**Finding a target maximum zone-centre phonon frequency without LO shift among crystals of three elements**

We look for a maximum zone-centre phonon frequency without LO shift of 249.7 cm⁻¹, within 8.0 cm⁻¹, among 8 crystals of three elements. Each candidate is calculated separately. The method is PBEsol, the unnamed program.

Each candidate's mean atomic mass is known in advance. It is listed below.

```
candidate,mean atomic mass (u)
CoNiSi4 (P4/mmm),38.3
Al4Sb3As (P-43m),68.5
MgZnS2 (P-4m2),38.5
SnC2O6 (C2),26.5
AlGa4P5 (R3m),46.1
AlGa3Sb4 (P3m1),90.4
In2SbAs (Pmn2_1),106.6
TaNbAl6 (C2/m),54.5
```

Among crystals of three elements, a higher mean atomic mass mostly goes with a lower maximum zone-centre phonon frequency without LO shift. Earlier results show this. It guides our choice.

1. First we calculate TaNbAl6. Its maximum zone-centre phonon frequency without LO shift is 370.5 cm⁻¹.
2. Too high. We need a higher mean atomic mass, so we take Al4Sb3As (68.5 u). It gives 348.4 cm⁻¹.
3. The result is too high. A crystal with a higher mean atomic mass should help. We choose AlGa3Sb4, at 90.4 u, and get 318.1 cm⁻¹.
4. This is too high. So we pick a crystal with a higher mean atomic mass: In2SbAs, with 106.6 u. It gives 210.3 cm⁻¹.

No crystal was found. The wanted mean atomic mass lies between 90.4 u and 106.6 u, judging by the results and the rule that guided the search. The untried candidates all fall outside this range. The closest was In2SbAs, with 210.3 cm⁻¹.